This search looks for the pressure that gives MgZn2O3 (P6_3mc) a lattice parameter c of 15.36 Å, with a tolerance of 0.03 Å. All runs use PW91 in SIESTA. The available settings are limited to 0, 3, 6 and 12 GPa.

A first calculation at 0 GPa yields 15.63 Å. It is known that pressure usually shortens the lattice parameters. The value so far being too high, 6 GPa was chosen next and gave 15.36 Å. This is within the tolerance. The search ends after two runs.